## Sifting through crystals of four elements in pursuit of a given band gap

Here the search runs over 15 crystals of four elements: the aim is a band gap of 6.176 eV, within 0.200 eV, and each candidate is calculated on its own with mBJ in VASP 6.6.1. The structures used here come from an earlier relaxation with LDA, a different method from the one used for the values.

Each candidate comes with a known mean atomic mass, listed here:

```
candidate	mean atomic mass (u)
YSc2In2N5 (R3m)	47.85
ZrHfTiO6 (P3m1)	45.95
HfGeSn2N4 (Cm)	68.07
VInPb2O6 (P4/mmm)	67.62
MgZn2CdO4 (P-4m2)	41.43
Cd2Sn2Se3S (R3m)	91.40
Ca2TaAlO6 (P4/mmm)	38.41
InGaZnO4 (R3m)	44.85
SrCaSn2O6 (I-42m)	46.11
HfTiMoO6 (P3m1)	46.48
SrTi2PbO6 (Fm-3m)	48.65
Si3GeSe4S4 (P1)	50.08
KLi4TaO5 (P-1)	29.80
Li2TaSbO6 (R3)	41.26
MgZn2CdO4 (P3m1)	41.43
```

The choice is guided by what earlier results show for crystals of four elements: those with a higher mean atomic mass mostly have a smaller band gap.

Beginning with ZrHfTiO6, we obtain a band gap of 3.250 eV.

The result falls short, pointing to a crystal with a lower mean atomic mass. We take KLi4TaO5, at 29.80 u, and obtain 6.235 eV.

This is the crystal being sought, so the search ends here.